### Target minimum direct gap among crystals that contain magnesium

Task: find which of 8 crystals that contain magnesium has a minimum direct gap of 2.9 eV, within 0.2 eV. The minimum direct gap is calculated for one candidate at a time with vdW-DF2 in SIESTA. The structures were relaxed beforehand with PBE.

The mean atomic mass of each candidate is already known:

```
candidate	mean atomic mass (u)
La2MgTiO6 (P2_1/c)	44.6
Mg3Te2Se (P6_3mc)	67.8
MgHfIn2O6 (P-6m2)	52.8
MgTi2O5 (Cmcm)	25.0
Mg4Zn3O7 (R3m)	29.0
MgCd3O4 (P-43m)	53.2
MgZnAl4O8 (F-43m)	23.3
Ba2MgB6O12 (R-3)	26.5
```

For crystals that contain magnesium, the minimum direct gap is mostly smaller where the mean atomic mass is higher, according to earlier results. The next candidate is chosen on this basis. The search starts with MgHfIn2O6, whose minimum direct gap comes out as 0.3 eV. Next, with a lower mean atomic mass: Mg4Zn3O7 (29.0 u), giving 2.5 eV. A straight line through the last two results puts the target at a mean atomic mass of about 24.7 u. Of the remaining candidates, MgTi2O5 comes nearest (25.0 u) and gives 2.8 eV. The crystal therefore meets the target 2.9 eV, which completes the search.